The target is a volume per atom of 34.69 Å³ for SnPb4Te5 (C2/m), within 0.03 Å³. I varied the biaxial strain in the (100) plane and calculated each setting with MACE-MPA-0 in MACE. The runs are limited to -0.5, 0, +0.5 and +1 %.

The first run, at 0 %, gives 34.88 Å³.

Right now the value is too high. Since stretching a crystal usually gives it more volume, I moved to -0.5 %. The value there is 34.70 Å³.

So the answer is -0.5 %, where the result is 34.70 Å³. The search took two runs.